The biaxial strain in the (001) plane at which the band gap of SiGe5N8 (I-4) reaches 2.113 eV, within 0.030 eV, was determined by calculations with PBE in GPAW 26.7.0. Only -3, -1.5, 0, +1.5 and +3 % are available as settings for these runs.

A value of 2.018 eV was obtained from the first run, at 0 %. Too low a value was obtained, and one run does not show which way to go. A second run at +3 % gave 1.584 eV.

Going in the other direction, a run at -1.5 % was made, giving 2.186 eV. The search ended without a suitable setting. The results for -1.5 % and 0 %, which are neighbours among the available settings, enclose the target of 2.113 eV, yet both lie outside the tolerance. -1.5 % comes closest, at 2.186 eV, and linear interpolation between the two gives about -0.8 % for the target.